At which biaxial strain in the (0001) plane does WMoSe4 (P-6m2) have a volume per atom of 19.059 Å³, within 0.050 Å³? To be answered by LDA calculations in Quantum ESPRESSO. Runs are available only at -3.6, -2.4, -1.2 and 0 %.

The first calculation, at 0 %, gives 19.402 Å³. The result is too high, and stretching a crystal usually gives it more volume. That points to -2.4 %, which was run next and gives 18.707 Å³. From a linear fit to the last two runs, target near -1.2 %. Closest setting -1.2 % gives 19.050 Å³. The result is close enough to 19.059 Å³. Search ends.